**Finding the right biaxial strain in the (001) plane for a target mean nearest-neighbour distance in NbWSi2Ge2 (Cm)**

For NbWSi2Ge2 (Cm), I searched for the biaxial strain in the (001) plane that sets its mean nearest-neighbour distance to 2.6718 Å, within 0.0020 Å, using PBEsol in GPAW 26.7.0. The settings available to me were limited to -2, -1, 0, +1 and +2 %.

The first calculation, at 0 %, comes out at 2.6635 Å.

So far the value was too low. It is well established that stretching a crystal usually moves its atoms apart, so the next setting to try was +2 %, and it gave 2.6773 Å.

A straight line through the last two runs reaches the target at about +1.2 %. The nearest setting available is +1 %, and it gives 2.6713 Å.

This is within the tolerance, so the search is over.